Here we're looking for the share of I replaced by Cl that gives BaIF (P4/nmm) a band gap of 3.77 eV, within 0.07 eV. The calculations are done with PBEsol in Quantum ESPRESSO. Keep in mind that the choices are 0, 25, 50, 75 and 100 %. We can't do a run at any other setting.

Our first run is at 25 %, and it comes out at 4.03 eV.

We're over the target. To see which way things go, we try 0 %, and that gives 3.76 eV.

That's within the tolerance of the target, so we can stop here.